Which biaxial strain in the (001) plane gives ZrZnAgC2 (I-4m2) the mean nearest-neighbour distance we want?

The task is to find the biaxial strain in the (001) plane at which ZrZnAgC2 (I-4m2) has a mean nearest-neighbour distance of 2.0967 Å, within 0.0005 Å. I use PBEsol in SIESTA 5.4.2 for the calculations. Keep in mind that the calculations cover just -2.4, -1.6, -0.8 and 0 %. Values in between were not computed.

I begin with 0 %, which yields 2.1039 Å. The current result is too high. I use the fact that stretching a crystal usually moves its atoms apart to choose the side, and run −0.8 %. The result is 2.1004 Å.

According to a linear estimate from the last two runs, about −1.65 % should hit the target. The nearest available choice is −1.6 %. It yields 2.0969 Å. Close enough: the search finishes here, after three runs in total.